## Al2GaInO6 (R3): band gap as controlled by biaxial strain in the (0001) plane

The aim is to find the biaxial strain in the (0001) plane at which Al2GaInO6 (R3) has a band gap of 3.144 eV (tolerance 0.030 eV). Calculations were run with PBE+D3(BJ) in GPAW 26.7.0. Geometry relaxation was done separately with PBE, and the resulting structures were used as they stood. The available settings are limited to -1.2, 0, +1.2 and +2.4 %.

At 0 %, the starting point, the result is 3.009 eV. Too low so far. To establish the direction, a second point is taken at +1.2 %, which yields 2.837 eV. The last two runs, joined by a straight line, point to about −0.9 %. Taking the nearest available setting, −1.2 %, gives 3.154 eV. This meets the target within the tolerance, and the search finished after three runs.